The target is a lattice parameter c of 3.602 Å for TiSi2 (Cmcm), within 0.002 Å, and the variable to adjust is the share of Si replaced by Ge. Each run was a calculation with SevenNet-l3i5 in SevenNet 0.13.0. Because the available runs cover just 0, 5, 12.5 and 25 %, the question can only be answered to the resolution of these settings.

A first run was made at 12.5 %, and the result is 3.586 Å. This is too low. One result is not enough to tell which way to move, so a second run was done at 0 %, and it gives 3.564 Å. A linear estimate from the last two runs puts the target at roughly 21.6 %, so the next run was at 25 %, the closest setting available. It gives 3.603 Å. As this falls within the tolerance, no further runs were needed.

A summary of each run, in the sequence in which they were made, is given in the table below.

| share replaced (%) | c (Å) |
|---|---|
| 12.5 | 3.586 |
| 0 | 3.564 |
| 25 | 3.603 |